Finding the shear strain between [1-100] and [0001] that gives Si3N4 (P31c) a chosen minimum direct gap

This search uses GFN1-xTB in tblite to find the shear strain between [1-100] and [0001] at which Si3N4 (P31c) reaches a minimum direct gap of 5.142 eV within 0.004 eV. Keep in mind that a different method, PBE, was used to relax the crystal structures before these calculations were done. The available settings are 0, +1.5, +3 and +4.5 %. Any answer therefore has to be one of these values.

The first run, at +1.5 %, gives 5.171 eV. We are above the target. To learn which way to go, we need a second run, and at +4.5 % it gives 5.100 eV. From a linear estimate based on the last two runs, about +2.7 % should reach the target. The closest setting available is +3 %, giving 5.144 eV. This result meets the target within the tolerance, so we stopped the search at this point.